# Setting biaxial strain in the (001) plane to obtain a target mean nearest-neighbour distance for FeCo2SnC (P4/mmm)

At which biaxial strain in the (001) plane would the mean nearest-neighbour distance of FeCo2SnC (P4/mmm) come to 2.072 Å, within 0.001 Å? This was determined by PBE calculations in VASP. The workflow allowed runs at -0.75, 0, +0.75 and +1.5 % and at no other settings.

The search began at +1.5 %, which gave 2.092 Å.

Because stretching a crystal usually moves its atoms apart, a result that was too high indicated which side to search next. The workflow ran 0 % and obtained 2.082 Å.

Since the last step had not gone far enough, the next run went on to −0.75 %. It gave 2.072 Å.

The tolerance was met at this point, and the search ended.

The table below lists every run described above, in the order in which it was carried out.

```
strain (%)  mean nearest-neighbour distance (Å)
1.5                                       2.092
0                                         2.082
−0.75                                     2.072
```